Selecting from crystals that contain strontium by elastic constant C12

This search covers 10 crystals that contain strontium, and the aim is an elastic constant C12 of 27 GPa within 2 GPa. Candidates are calculated one by one with PBEsol in SIESTA. Listed below is the formation energy of every candidate, as obtained in earlier calculations.

| candidate | structure | formation energy (eV/atom) |
|---|---|---|
| Sr2Y2P2C | P-6m2 | -0.59 |
| Sr2H2BrCl | P4mm | -1.74 |
| Ba2SrO3 | P-3m1 | -2.84 |
| SrGe2PbO6 | Fm-3m | -1.89 |
| BaSrF4 | R-3m | -4.12 |
| SrLi2GeS4 | I-42m | -1.42 |
| SrPb2 | CdI2 type | -0.44 |
| CsSrH3 | cubic perovskite | -0.55 |
| SrZr2PbO6 | Fm-3m | -3.04 |
| SrSn2PbO6 | P4/mmm | -1.84 |

Among crystals that contain strontium, a higher formation energy has mostly gone with a lower elastic constant C12 in earlier results. The choice of candidates follows this trend.

A first calculation, for SrSn2PbO6, yields an elastic constant C12 of 81 GPa.

Too high. Next comes SrPb2, whose formation energy is higher, at -0.44 eV/atom, and its result is 27 GPa.

With this result, the crystal sought has been found.